**Setting the mean nearest-neighbour distance of GaTe (single layer) by means of strain along the line at right angles to a shortest lattice vector under uniaxial stress**

The task is to find the strain along the line at right angles to a shortest lattice vector under uniaxial stress at which the mean nearest-neighbour distance of GaTe (single layer) reaches 2.5899 Å, within 0.0005 Å. Calculations with PBE in GPAW 26.7.0 answer this. Calculations are available only at 0, +1.5, +3 and +6 %.

The starting point is 0 %. There the value is 2.5888 Å. A result that is too low calls for a change of setting. The change is chosen because stretching a crystal usually moves its atoms apart. +1.5 % is taken next. It yields 2.5912 Å. The search ends without a match. The results for the adjacent settings 0 % and +1.5 % bracket the target of 2.5899 Å. Both miss the tolerance. The nearer result is 2.5888 Å, from 0 %. A straight line between them crosses the target at about +0.7 %.